### Finding a crystal of the desired longitudinal speed of sound among crystals that contain zinc

We looked for a crystal with a longitudinal speed of sound of 4.87 km/s, within 0.10 km/s, among 15 crystals that contain zinc. Each candidate was calculated in turn with PET-MAD-S 1.6 in UPET.

The mean nearest-neighbour distance of each candidate was known from earlier calculations and is listed in the following table.

\begin{tabular}{lr}
\hline
candidate & mean nearest-neighbour distance (Å) \\
\hline
ZnHg2Te2Se (Imm2) & 2.6751 \\
LiZnAlF6 (P312) & 1.8547 \\
ZnSiSb2 (I-42d) & 2.6037 \\
ZnCdSe2 (P-4m2) & 2.5152 \\
Zn2Hg2SeS3 (Pmm2) & 2.4217 \\
Zn2GaPN4 (I-4) & 1.7861 \\
ZnCdPF (P-6m2) & 2.3648 \\
LiZnPTe4 (I-4) & 2.5345 \\
ZnSn3Te4 (Pm-3m) & 3.1165 \\
Zn2CdHgS4 (P3m1) & 2.4097 \\
Na6ZnCd2 (C2/m) & 2.9920 \\
HfZn3AlGa2 (C2/c) & 2.7563 \\
Zn5TeS4 (R3m) & 2.3562 \\
ZnGeAsP (I2\_12\_12\_1) & 2.3805 \\
Zn2AlAgS4 (I-42m) & 2.3150 \\
\hline
\end{tabular}

Among crystals that contain zinc, a larger mean nearest-neighbour distance had mostly gone with a lower longitudinal speed of sound in earlier results. The choice of candidates followed this trend.

The first candidate was ZnHg2Te2Se, whose longitudinal speed of sound came out at 3.06 km/s. As the value was below the target, Zn5TeS4 was calculated next, having a smaller mean nearest-neighbour distance, 2.3562 Å. It gave 4.91 km/s. The crystal examined last was accordingly the one being looked for.